# Adjusting biaxial strain in the (001) plane to reach a target strain normal to the plane for Si2SnC3 (Cm)

PET-OMat-S calculations in UPET 0.3.1 are used to find the biaxial strain in the (001) plane at which Si2SnC3 (Cm) has a strain normal to the plane of -0.35 %, to within 0.04 %. The available settings are -1.5, -0.75, +0.75 and +1.5 %, and no runs can be made at other values.

Starting at -0.75 %, the result is 0.23 %. The value so far is too high. Since a crystal that is stretched in a plane usually gets thinner across it, the next setting is +0.75 %, which gives -0.23 %.

The last step moved toward the target but fell short, so +1.5 % is next. It gives -0.45 %. No available setting is within the tolerance. Between the neighbouring settings +0.75 % and +1.5 % the result passes -0.35 %, but neither value is near enough. +1.5 % is closer and gives -0.45 %. Drawing a straight line between the two results gives about +1.16 % as the crossing point.